One candidate at a time, the density of 13 crystals of space group Pm is calculated with PET-MAD-S 1.6 in UPET until one comes to 3.43 g/cm³ within 0.30 g/cm³. The table gives the known mean atomic mass for every candidate.

```
candidate      mean atomic mass (u)
NbW2CN2                       83.44
Ni2Ir2SiGe3                   93.48
Al3GaSb2As2                   68.00
Rb3KCl2F2                     50.55
Zn4SeS3                       54.58
GaIn3Ag3Sb                   107.44
Pd2Te2SeS                     96.51
InBSbAs                       80.58
Si5Ge2C                       37.21
Al2GaInSbAsP2                 62.14
ZnHg3SeS3                    105.29
Ga3AlAs4                      66.98
Al2Ga4SbN5                    43.72
```

The choice is guided by earlier results for crystals of space group Pm: where the mean atomic mass is higher, the density is mostly higher too.

A first calculation, for NbW2CN2, gives 12.32 g/cm³.

That is too high. The next candidate has a lower mean atomic mass: Al2Ga4SbN5 (43.72 u), which gives 5.48 g/cm³.

The last result is too high, so a crystal with a lower mean atomic mass comes next: Si5Ge2C, at 37.21 u. It gives 3.44 g/cm³.

Target met: Si5Ge2C gives 3.44 g/cm³, after three runs in all.